Among crystals of space group Pmm2 that contain silver, one with the right density

The search covers 16 crystals of space group Pmm2 that contain silver, looking for one with a density of 6.09 g/cm³, within 0.40 g/cm³. Each candidate is calculated separately with PBEsol in the unnamed code. For each candidate, the table below gives its mean atomic mass, which is known beforehand.

```
candidate,mean atomic mass (u)
Zn3CdAg3Sn,94
Na2AgAuTeSe,93
In3Ag3AuSb,123
GaAg6Sb,105
AgAu3,175
AgAuHg2,177
Cs2Ag8Te3Se3,109
Zr3Cd2Ag3,103
Al2CuAg,56
AgPtMo2,124
CuAg5Sn2,105
CdAg5Sn2,111
AgIrW2,167
Al3Ag3AuSb,90
CuAg2Sn,99
K2Ag8Te3Se3,98
```

The search is guided by earlier results for crystals of space group Pmm2 that contain silver, in which a higher mean atomic mass usually came with a higher density. Calculated first, K2Ag8Te3Se3 yields a density of 6.63 g/cm³. The result is too high. Aiming lower, we pick a candidate with a lower mean atomic mass, namely Na2AgAuTeSe with 93 u, and obtain 6.74 g/cm³. Here the rule of thumb fails: Na2AgAuTeSe takes the result away from the target. Clearly the mean atomic mass is not the whole story, and the search goes on. Since the result is too high, the search turns to Al3Ag3AuSb, whose mean atomic mass is lower at 90 u. Its result is 8.25 g/cm³. Contrary to the rule of thumb, Al3Ag3AuSb lands further from the target, a sign that mean atomic mass alone does not decide the outcome. We go on. Since the result is too high, the search turns to Al2CuAg, whose mean atomic mass is lower at 56 u. Its result is 6.34 g/cm³. The value lies within the tolerance, which makes this crystal the answer to the search.